### Which value of the pressure brings Rh (fcc) to the wanted Fermi velocity

To see where the Fermi velocity of Rh (fcc) comes to 6.38 ×10⁵ m/s within 0.02 ×10⁵ m/s, I varied the pressure and calculated each case with WC in FLEUR MaX-R8.1. All structures had been relaxed with PBEsol first, and I used them as they were. Of all the settings, only 0, 4, 8 and 12 GPa are open to me for runs.

I started at 0 GPa and got 6.25 ×10⁵ m/s.

The value from my first run was too low, and that run had used the last setting available in that direction. That left one side only, so I tried 4 GPa and got 6.37 ×10⁵ m/s. This is close enough to 6.38 ×10⁵ m/s, and the search ended with that run.